Finding the biaxial strain in the (111) plane that gives AlN (zinc blende) a set density

For AlN (zinc blende), the biaxial strain in the (111) plane that gives a density of 3.136 g/cm³, within 0.010 g/cm³, is sought with PBEsol calculations in the unnamed code. The search is limited to runs at -2, -1, 0, +1 and +2 %.

Run one: 0 %, with 3.245 g/cm³.

So far the result is too high, and stretching a crystal usually lowers its density. The search therefore moves to +1 %: 3.193 g/cm³.

A straight line through the last two runs reaches the target at about +2.1 %. The nearest available setting, +2 %, gives 3.142 g/cm³.

That is close enough to 3.136 g/cm³, within tolerance, so no further run is made.